The question is at which biaxial strain in the (001) plane the mean nearest-neighbour distance of W (bcc) reaches 2.77 Å, within 0.01 Å. Calculations with PBEsol in the unnamed code answer it. The calculations cover only the settings -3, -1.5, 0, +1.5 and +3 %.

The first run, at 0 %, gives 2.73 Å. So far the value is too low. It is known that stretching a crystal usually moves its atoms apart. The search therefore moves to +1.5 %, which gives 2.75 Å. A straight line through the last two runs reaches the target at about +3.0 %. The nearest setting available is +3 %. It gives 2.77 Å. This lies close enough to the target of 2.77 Å. The search stops after three runs.